## A search among crystals that contain chlorine for a chosen formation energy

The search covered 8 crystals that contain chlorine, and the aim was a formation energy of -4.05 eV/atom, within 0.10 eV/atom. The formation energy was obtained for each candidate in turn with BLYP+D3 in SIESTA.

For each candidate, the mean nearest-neighbour distance was available from previous calculations, as the table shows.

```
candidate           mean nearest-neighbour distance (Å)
K2Au2I3Cl3 (Fmm2)                                2.8030
Rb2Au2I3Cl3 (Fmm2)                               2.8344
ZnCdCl4 (C2/m)                                   2.5412
MgCdCl4 (C2/m)                                   2.5759
Ba4ClF7 (Pm)                                     2.6558
Cs2Au2I3Cl3 (Fmm2)                               2.8575
Ca4ClF7 (Pm)                                     2.3147
CdHgCl4 (C2/m)                                   2.6806
```

Among crystals that contain chlorine, a larger mean nearest-neighbour distance had mostly gone with a higher formation energy in earlier results. The choice of candidates followed this trend.

Starting with MgCdCl4, the calculation gave -1.93 eV/atom. The value lay above the target. The next candidate therefore had a smaller mean nearest-neighbour distance: Ca4ClF7, with 2.3147 Å, which gave -4.05 eV/atom. The crystal examined last was accordingly the one being looked for.